The question is at which biaxial strain in the (0001) plane the strain normal to the plane of ZrN (NiAs type) reaches 1.614 %, within 0.100 %. I answered it with r2SCAN calculations in VASP. The choice is limited to -3, -1.5, +1.5 and +3 %, so any answer has to be one of those.

I started at +3 %, which gives −1.096 %. The value so far is too low. Since a crystal that is stretched in a plane usually gets thinner across it, the next setting to try is +1.5 %, and that gives −0.586 %. That step went the right way but not far enough, so the next run is further on, at −1.5 %. It gives 0.718 %. A linear estimate from the last two runs says about −3.6 %. So the next run is at −3 %, the nearest available, giving 1.554 %. That is within the tolerance, so the search stops here.